# Determination of the share of F replaced by H at which NaF (rock salt) attains a specified transverse speed of sound

At which share of F replaced by H does the transverse speed of sound of NaF (rock salt) come to 3.395 km/s, to within 0.020 km/s? This is answered here by rev-vdW-DF2 calculations using CP2K 2026.2. No settings other than 0, 25, 50 and 100 % are available for runs.

A first calculation is made at 100 %, with the result 4.123 km/s.

At the outermost setting used in the first run, the value came out too high, which leaves only the settings on one side. Of these, 25 % is taken next and gives 3.464 km/s.

The last step went in the right direction but not far enough, so 0 % is tried next. It gives 3.408 km/s.

The target of 3.395 km/s is thus reached within the tolerance, and the search ends here.